It is to be determined which of 11 crystals of space group R-3m reaches a formation energy of −1.00 eV/atom, with a tolerance of 0.04 eV/atom. The calculations are run one candidate at a time in SIESTA, with LDA. The table below gives the known mean atomic mass of every candidate.

| candidate | mean atomic mass (u) |
|---|---|
| SiPb3S8 | 75.51 |
| Ni2SeO | 53.09 |
| PdTe | 117.01 |
| PbBi6Te10 | 161.00 |
| BaSi2 | 64.50 |
| AlPbTe | 120.59 |
| Zr2CN | 52.12 |
| InPbTe | 149.87 |
| TiSnN2 | 48.65 |
| NbW | 138.37 |
| InAgSe2 | 95.16 |

Earlier results for crystals of space group R-3m show that those with a higher mean atomic mass mostly have a higher formation energy. This was used to guide the choice of candidates. The search is started with Ni2SeO. Its formation energy is found to be −0.36 eV/atom. The result is above the target. TiSnN2, whose mean atomic mass is lower (48.65 u), is calculated next, and −0.99 eV/atom is obtained. With this, the sought crystal is found, and no further candidates were calculated.